The goal is an effective electron mass of 0.307 mₑ, to within 0.050 mₑ, among 15 crystals that contain oxygen. Candidates are calculated one after another with PBE in GPAW 26.7.0. All crystal structures had been relaxed with r2SCAN before these calculations. The candidates and their band gaps, as obtained in earlier calculations:

<table>
<tr><th>candidate</th><th>structure</th><th>band gap (eV)</th></tr>
<tr><td>Ge2SnO6</td><td>C222</td><td>2.59</td></tr>
<tr><td>Hf2SiGeO8</td><td>Cmm2</td><td>2.86</td></tr>
<tr><td>TiSi3O8</td><td>P3</td><td>4.14</td></tr>
<tr><td>Ba2TiSnO6</td><td>P4/mmm</td><td>2.49</td></tr>
<tr><td>MgZn2CdO4</td><td>Pm</td><td>0.83</td></tr>
<tr><td>NaBrO3</td><td>R3m</td><td>3.52</td></tr>
<tr><td>Ba2ZrPbO6</td><td>Fm-3m</td><td>2.33</td></tr>
<tr><td>MgGeO2</td><td>R-3m</td><td>0.94</td></tr>
<tr><td>MgZnGe2O6</td><td>C2/c</td><td>2.47</td></tr>
<tr><td>InAgO2</td><td>R-3m</td><td>0.32</td></tr>
<tr><td>LaAgO2</td><td>R-3m</td><td>2.97</td></tr>
<tr><td>Sr2HfTiO6</td><td>Pmm2</td><td>2.32</td></tr>
<tr><td>Si3SnO8</td><td>P3</td><td>3.61</td></tr>
<tr><td>ZrHfO4</td><td>P2_1</td><td>3.59</td></tr>
<tr><td>ZnGeO3</td><td>R3c</td><td>1.77</td></tr>
</table>

Among crystals that contain oxygen, a larger band gap has mostly gone with a larger effective electron mass in earlier results, and the search uses this.

First run: Hf2SiGeO8, giving 0.661 mₑ. Above the target. Next is MgZnGe2O6, whose band gap is smaller at 2.47 eV, with a result of 0.309 mₑ. It meets the target 0.307 mₑ, and the search ends with this crystal.